Selecting from crystals that contain indium by mean nearest-neighbour distance

The workflow calculates the mean nearest-neighbour distance of 14 crystals that contain indium, one at a time. It stops when a result lies within 0.0300 Å of 2.4084 Å. The calculations use PBE in GPAW. Each candidate's mean atomic mass is available before the search starts. The values are as follows.

| candidate | mean atomic mass (u) |
|---|---|
| Zr2InN3 (Immm) | 57 |
| GaInSb2 (P-4m2) | 107 |
| In2SbAs (R3m) | 107 |
| In2CdTe2Se2 (C2) | 108 |
| AlGaIn2O6 (R3) | 42 |
| In2AsP (Cm) | 84 |
| Al2In4P3N3 (Cm) | 54 |
| In3AsPN (Cm) | 77 |
| InCd (Cmmm) | 114 |
| InB2Bi2As (Cm) | 105 |
| Al3In3Sb4P2 (Cm) | 81 |
| In2Cu (I4/mcm) | 98 |
| ZnIn2 (I4/mcm) | 98 |
| In2AgS4 (I4/mmm) | 67 |

Among crystals that contain indium, a higher mean atomic mass mostly goes with a larger mean nearest-neighbour distance. The search uses this to choose the next candidate.

The first calculation is for Zr2InN3. The mean nearest-neighbour distance is 2.3056 Å.

The value falls short of the target. A crystal with a higher mean atomic mass is chosen next: In2AgS4, at 67 u. It gives 2.4123 Å.

The target of 2.4084 Å is met by this crystal. The search stops after two runs.